The 8 crystals that contain vanadium considered here are calculated one at a time with PW91 in VASP, until one gives a degree of spin polarisation near the Fermi level of 37.3 % within 2.0 %. Structural relaxation had been carried out earlier with PBEsol.

For all candidates the mean atomic mass is available in advance:

| candidate | mean atomic mass (u) |
|---|---|
| TiVO4 (Cmmm) | 27.13 |
| VSe (wurtzite) | 64.96 |
| V2SeO2 (I4/mmm) | 42.57 |
| VSe (NiAs type) | 64.96 |
| VAlAsN (P3m1) | 41.71 |
| VBiSe4 (Cmmm) | 95.97 |
| VSe (rock salt) | 64.96 |
| V2Cu3Ir3 (P-4m2) | 108.65 |

For crystals that contain vanadium, earlier calculations indicate that the degree of spin polarisation near the Fermi level is mostly lower where the mean atomic mass is higher. The selection of candidates follows this trend. For VAlAsN, the first candidate, the degree of spin polarisation near the Fermi level comes out at 46.5 %. The result exceeds the target. The next candidate is therefore VSe (wurtzite), whose mean atomic mass is higher at 64.96 u, and it yields 66.8 %. The result for VSe (wurtzite) moved away from the target, against the rule of thumb, so the mean atomic mass evidently does not decide the matter alone. With the result above the target, VBiSe4 follows, having a mean atomic mass of 95.97 u, which is higher. Its result is 38.6 %. The result falls within the tolerance of the target, so this is the crystal being sought.